# A search of crystals that contain oxygen for a prescribed Young's modulus

Among 14 crystals that contain oxygen, one is sought whose Young's modulus equals 198.94 GPa to within 9.00 GPa. Candidates are calculated in turn with PBE, using SIESTA 5.4.2. The volume per atom of each candidate, known from earlier calculations, is listed in the table below.

| candidate | structure | volume per atom (Å³) |
|---|---|---|
| K2O | antifluorite | 22.26 |
| Na2Sn2O3 | R-3m | 19.26 |
| MgZnRh4O8 | F-43m | 11.54 |
| Sc2SnPbO6 | R-3 | 14.82 |
| NbWO4 | Cmmm | 11.66 |
| ZrO2 | fluorite | 11.25 |
| AgWO3 | cubic perovskite | 12.25 |
| SnPbO3 | cubic perovskite | 14.36 |
| ScInO3 | R3c | 12.72 |
| Mg2SiO4 | spinel | 9.77 |
| Na4SeSO8 | F222 | 13.93 |
| NiO | R-3m | 9.22 |
| ZnCdW2O8 | P2 | 12.34 |
| ZnCdO2 | P4/mmm | 12.07 |

The choice follows a trend seen in earlier results for crystals that contain oxygen, in which a larger volume per atom mostly goes with a lower Young's modulus. The first calculation concerns MgZnRh4O8, and the result is 138.61 GPa. This is too low, so a crystal with a smaller volume per atom is taken next: NiO, whose volume per atom is 9.22 Å³. It gives 191.36 GPa. This crystal is the one sought, and the search concludes after two runs.